It is to be determined at which pressure the band gap of AgSbSe2 (P3m1) reaches 0.73 eV, within 0.02 eV. This is answered by calculations with HSE06 in VASP 6.6.1. These calculations were performed on structures that had already been relaxed at the PBEsol level. Only the settings 0, 2, 4 and 6 GPa are available for runs.

Starting at 4 GPa, the first result is 0.47 eV. With the value too low and the direction unknown, the next run is placed at 6 GPa, where 0.41 eV is found. The direction of the last step was incorrect. A run in the opposite direction, at 2 GPa, gives 0.58 eV. From a linear estimate based on the last two results, the target is expected near -1.5 GPa. The closest setting that can be used is 0 GPa, where 0.73 eV is obtained. The target is thereby met within the tolerance, so no further runs are made.